We look for the biaxial strain in the (001) plane at which W3MoSe8 (Imm2) has an in-plane stress of -0.5 GPa. A deviation of up to 0.1 GPa is accepted. The calculations use CHGNet 0.3.0+D3(BJ) in the chgnet package. Calculations are available only at -1, -0.5, +0.5 and +1 %.

We begin with a run at -1 %. This gives -1.1 GPa.

At this point the value is too low. The relevant fact is that more stretching needs more tensile stress. This points to +0.5 % as the next setting. The run gives 0.5 GPa.

A straight line through the last two runs reaches the target at about -0.44 %. The nearest available setting is -0.5 %. It gives -0.5 GPa.

That meets the target of -0.5 GPa. No further runs are needed.